## Tuning In4SbP3 (P-43m) to a set transverse speed of sound through the share of P replaced by As

The transverse speed of sound of In4SbP3 (P-43m) depends on the share of P replaced by As. Which share of P replaced by As gives 2.21 km/s, within 0.02 km/s? r2SCAN calculations in VASP 6.6.1 are used to find out. Runs are available only at 0, 33.3, 66.7 and 100 %.

Run 1 at 33.3 % gives 2.36 km/s.

This is above the target. To find the direction, a second run is made at 66.7 %. It gives 2.24 km/s.

The last step moved toward the target but stopped short. A run further on, at 100 %, gives 2.16 km/s.

Settings 66.7 % and 100 % bracket the target of 2.21 km/s. Both miss the tolerance. 66.7 % comes closest, with 2.24 km/s. The target would be reached at about 79 % on a straight line between them.